## Search among crystals of space group I4_1/amd for a given volume per atom

Which of 10 crystals of space group I4_1/amd has a volume per atom of 11.568 Å³, within 0.700 Å³? We calculate the volume per atom for one candidate at a time with PET-OMat-S in UPET. For all candidates, the mean atomic mass is known in advance:

\begin{tabular}{lr}
\hline
candidate & mean atomic mass (u) \\
\hline
HfCdN2 & 79.7 \\
Mo2P & 74.3 \\
Sn & 118.7 \\
LaMg2 & 62.5 \\
Cr2P & 45.0 \\
GeO2 & 34.9 \\
ZnCu2O4 & 36.6 \\
W2P & 132.9 \\
LiScO2 & 21.0 \\
NiCu & 61.1 \\
\hline
\end{tabular}

Earlier results for crystals of space group I4_1/amd show that those with a higher mean atomic mass mostly have a larger volume per atom. This guides the choice.

1. First candidate: GeO2. Result: 10.841 Å³.
2. The result is below the target. Next is ZnCu2O4, whose mean atomic mass is higher, at 36.6 u. It gives 11.560 Å³.

This crystal is the match. The search took two runs.